We search 10 films with (100) faces for an electron affinity of 4.063 eV, within 0.090 eV, with one r2SCAN calculation in VASP 6.6.1 per candidate. The structures had been relaxed with PBE before these calculations. The band gap of each candidate, known from earlier calculations, is listed below.

| candidate | crystal structure | film | band gap (eV) |
|---|---|---|---|
| BaZnPF(100) | P4/nmm | 6.3 Å | 1.04 |
| RbAlO2(100) | Pna2_1 | 8.5 Å | 2.93 |
| Al2GaAs3(100) | – | 8 Å, As at the surface | 1.45 |
| Al2CO(100) | Ima2 | 7.9 Å | 0.66 |
| Al2O3(100) | C2/m | 17.4 Å | 4.96 |
| AgInTe2(100) | P-42_1m | 7.3 Å | 1.01 |
| SiSn(100) | Pmm2 | 14.9 Å, H-capped | 0.94 |
| Al4Ga2Sb3As3(100) | – | 8 Å, Sb at the surface | 0.84 |
| In5As4P(100) | I-4m2 | 6.5 Å | 0.78 |
| Ga2O3(100) | C2/m | 12.1 Å | 2.60 |

For films with (100) faces, earlier results indicate that the electron affinity is mostly smaller where the band gap is larger. This guides the choice.

Al2O3(100) comes first and gives 2.222 eV.

This is too low, so a crystal with a smaller band gap follows: RbAlO2(100) (2.93 eV), which gives 0.347 eV.

Contrary to the rule of thumb, the result moved away from the target with RbAlO2(100). Factors other than the band gap play a role, and we go on. A smaller band gap should raise the result, so In5As4P(100) (0.78 eV) is calculated next, giving 4.394 eV.

A straight line through the last two points gives a band gap of about 0.96 eV. We take SiSn(100), whose band gap of 0.94 eV is nearest among those left, and obtain 3.649 eV.

A smaller band gap should raise the result, so Al4Ga2Sb3As3(100) (0.84 eV) is calculated next, giving 4.033 eV.

It is thus the crystal sought, identified after five runs.